There are 14 single layers to choose from. We look for one with a work function of 5.099 eV, within 0.060 eV. The work function is calculated with PBEsol in GPAW, one candidate at a time. Earlier calculations give the mean nearest-neighbour distance of every candidate. These values are listed below.

```
candidate,mean nearest-neighbour distance (Å)
Hf3NbSe8,2.623
TaVSn2S8,2.435
MnPS3,2.143
SnTe5,2.926
MnPTe3,2.510
Ta2TeS3,2.502
TiSnSe2S2,2.494
HfTiV2O8,1.960
FeCl2,2.429
TiReSe4,2.503
GaP,2.264
MnPSe3,2.303
FeNiO4,1.864
In2GeTe4,2.878
```

The choice is guided by earlier results for single layers. In those, the mean nearest-neighbour distance and the work function mostly move in opposite directions. A larger mean nearest-neighbour distance therefore points to a smaller work function.

1. We start with GaP. The result is 5.509 eV.
2. We are above the target. Next is TaVSn2S8, with a larger mean nearest-neighbour distance of 2.435 Å. Its result is 5.815 eV.
3. Here the rule of thumb does not hold. The result for TaVSn2S8 went the wrong way. The mean nearest-neighbour distance is not the only thing that counts. We try further candidates. We are above the target. Next is Hf3NbSe8, with a larger mean nearest-neighbour distance of 2.623 Å. Its result is 5.121 eV.

Hf3NbSe8 meets the target with 5.121 eV. The search took three runs.